Our goal here: a mean nearest-neighbour distance of 2.8643 Å for YPbPS (P4/mmm), within 0.0070 Å, by choosing the right biaxial strain in the (001) plane. All runs are done with PBE in VASP. The settings we are able to run are -4.5, -3, -1.5 and 0 %, and no others.

Starting at 0 %, we obtain 2.9058 Å. It helps to remember that stretching a crystal usually moves its atoms apart. Our value is too high, so −1.5 % is the next setting on the right side, and it gives 2.8622 Å. This value is close enough to the target, and we stop after two runs.